Which share of Ta replaced by Nb gives TaGe2 (P6_222) a formation energy of -0.344 eV/atom, within 0.007 eV/atom? We address this with r2SCAN calculations in GPAW. Calculations are available only at 0, 33.3, 66.7 and 100 %.

At 0 %, the first calculation yields -0.212 eV/atom.
Starting from the end of the range gives a value that exceeds the target. All remaining settings lie on one side. The next choice is 33.3 %, giving -0.258 eV/atom.
A linear estimate from the last two runs points to about 96 %. We run the closest available setting, 100 %. This yields -0.347 eV/atom.
It matches -0.344 eV/atom within the tolerance. The search ends after three runs.

The following table records each run in the sequence in which it was carried out.

```
share replaced (%),formation energy (eV/atom)
0,-0.212
33.3,-0.258
100,-0.347
```